# Pressure needed for a chosen change in volume per atom in PbF2 (fluorite)

We look for the pressure at which PbF2 (fluorite) has a change in volume per atom of -13.495 %. A deviation of up to 0.500 % is accepted. Each run is a PET-OMAD-S calculation with UPET. Only the settings 5, 10, 15 and 20 GPa are available for runs.

At 20 GPa, the first calculation gives -16.300 %. The opening run used one end of the settings. Its value is below what we want. Only the settings on one side can help now. With 10 GPa, the result is -10.112 %. Drawing a straight line through the last two results gives about 15.5 GPa. The next run is at 15 GPa, the nearest option. The result is -13.551 %. That is within the tolerance of the target. The search ends here.